At which strain along [100] under uniaxial stress does the minimum direct gap of Si3Ge2SnN8 (C2/m) come to 2.503 eV, within 0.020 eV? We answer this with HSE06@PBE calculations in GPAW. All structures used here were relaxed beforehand with PBEsol. Calculations are available only at 0, +1.2, +2.4 and +3.6 %.

At +3.6 %, the first calculation yields 2.156 eV.

Because the first run, at the end of the range, produced a value below the target, the search continued on the only side left. The run at +2.4 % gave 2.260 eV.

A straight line through the last two runs reaches the target at about −0.4 %. The nearest available setting, 0 %, gives 2.490 eV.

The target of 2.503 eV is thus met within the tolerance, and the search stops here.

All runs are collected in the table below, in the order of execution.

| strain (%) | minimum direct gap (eV) |
|---|---|
| 3.6 | 2.156 |
| 2.4 | 2.260 |
| 0 | 2.490 |